Which of the 11 crystals of three elements reaches a band gap of 0.5 eV, within 0.1 eV, follows from calculations with PBEsol in VASP 6.6.1, run for one candidate at a time. Before these calculations, a relaxation with r2SCAN fixed the crystal structures.

The candidates and their known mean atomic masses are as follows.

<table>
<tr><th>candidate</th><th>structure</th><th>mean atomic mass (u)</th></tr>
<tr><td>CaTiO3</td><td>cubic perovskite</td><td>27.2</td></tr>
<tr><td>BaZrO3</td><td>cubic perovskite</td><td>55.3</td></tr>
<tr><td>HfW2N3</td><td>I4/mmm</td><td>98.0</td></tr>
<tr><td>Zr3HfO8</td><td>I4/mmm</td><td>48.3</td></tr>
<tr><td>SiGeO4</td><td>P2/c</td><td>27.5</td></tr>
<tr><td>HfGeO4</td><td>Cmmm</td><td>52.5</td></tr>
<tr><td>HgRhPb4</td><td>I422</td><td>188.7</td></tr>
<tr><td>GaIn2Te3</td><td>Immm</td><td>113.7</td></tr>
<tr><td>NiIrSn4</td><td>P4/mmm</td><td>121.0</td></tr>
<tr><td>Ba3Zr2S7</td><td>I4/mmm</td><td>68.2</td></tr>
<tr><td>W3Mo5N8</td><td>Pm</td><td>71.5</td></tr>
</table>

For crystals of three elements, earlier results link a higher mean atomic mass to a smaller band gap in most cases. The choice of the next candidate follows this trend. The first result, for GaIn2Te3, is 0.0 eV. The result falls short of the target. The search moves to a lower mean atomic mass and takes W3Mo5N8 (71.5 u), which gives 0.0 eV. Too low. A candidate with a lower mean atomic mass follows, namely BaZrO3 at 55.3 u, and yields 3.1 eV. A straight line through the last two results puts the target at a mean atomic mass of about 68.9 u. Among the remaining candidates, Ba3Zr2S7 comes nearest (68.2 u) and gives 0.4 eV. With this match, the search concludes after four runs.